### Selecting from crystals of two elements by minimum direct gap

A minimum direct gap of 7.043 eV, within 0.200 eV, is sought among 10 crystals of two elements, calculating the candidates one by one with r2SCAN in GPAW. All structures used here had previously been relaxed with PBE.

The candidates and their known mean atomic mass are these:

| candidate | structure | mean atomic mass (u) |
|---|---|---|
| SiGe | Pmma | 50 |
| MgF2 | Imma | 21 |
| Si2Sn | P-3m1 | 58 |
| TiO2 | P3_121 | 27 |
| GaP | wurtzite | 50 |
| SnO2 | rutile | 50 |
| ZnTe | wurtzite | 96 |
| Si7Ge3 | Cm | 41 |
| SiGe | Pmm2 | 50 |
| SnC | wurtzite | 65 |

Since earlier results for crystals of two elements mostly pair a higher mean atomic mass with a smaller minimum direct gap, the search is steered accordingly.

The first candidate is SnO2, with a minimum direct gap of 1.344 eV. Since the result is too low, MgF2 is taken next, with its lower mean atomic mass of 21 u. It gives 7.339 eV. Drawn through the last two results, a straight line meets the target at a mean atomic mass of about 22 u. Nearest among those left is TiO2, at 27 u. It yields 3.890 eV. The search ends here. Its guiding rule and the values found so far require a mean atomic mass between 21 u and 27 u, a range that none of the untried candidates occupies. The closest value, 7.339 eV, was found for MgF2.